## Searching crystals of space group I-42m for a given lattice parameter a

Problem: find a crystal among 14 crystals of space group I-42m with a lattice parameter a of 5.372 Å, within 0.040 Å. Method: calculate the lattice parameter a with SevenNet-0 in SevenNet 0.13.0, candidate by candidate. The mean atomic mass of every candidate is already known and is listed below.

| candidate | mean atomic mass (u) |
|---|---|
| CdCu2SnTe4 | 108.58 |
| CdCu2SnS4 | 60.81 |
| NiSi3P4 | 33.36 |
| KNb2BiO6 | 52.99 |
| CdCu2SnSe4 | 84.26 |
| LaLuTi2O6 | 50.56 |
| Cu2HgSnO4 | 63.80 |
| Al2SnPbO6 | 47.59 |
| KAg2AsO4 | 49.22 |
| LaScAl2O6 | 33.38 |
| Zn2InAgTe4 | 107.98 |
| SrNb2PbO6 | 57.66 |
| SrTiAl2O6 | 28.54 |
| KScTi2O6 | 27.58 |

In crystals of space group I-42m, as earlier results show, the lattice parameter a is mostly larger where the mean atomic mass is higher. This points to which candidate to take. The search starts with KAg2AsO4, which gives 6.034 Å. The value exceeds the target, which points to a crystal with a lower mean atomic mass. KScTi2O6 has 27.58 u, and its calculation gives 5.354 Å. Its value matches the target of 5.372 Å within the tolerance, and the search stops after two runs.